### Finding the pressure that gives MgSe (wurtzite) a target mean nearest-neighbour distance

The task is to find the pressure at which the mean nearest-neighbour distance of MgSe (wurtzite) reaches 2.54 Å, within 0.01 Å. Each run is a PET-OMat-S calculation in UPET 0.3.1. Calculations can be performed at 0, 1.5, 3, 4.5 and 6 GPa only.

A first calculation at 6 GPa gives 2.50 Å.

It is known that pressure usually brings the atoms closer together. As the value so far is too low, 4.5 GPa is the appropriate next setting. It yields 2.52 Å.

The last two runs define a straight line that meets the target at about 3.0 GPa. The nearest possible setting, 3 GPa, yields 2.54 Å.

This is within the tolerance of the target, and the search ends after three runs.

The complete sequence of runs, as performed, is given in the table that follows.

```
pressure (GPa),mean nearest-neighbour distance (Å)
6,2.50
4.5,2.52
3,2.54
```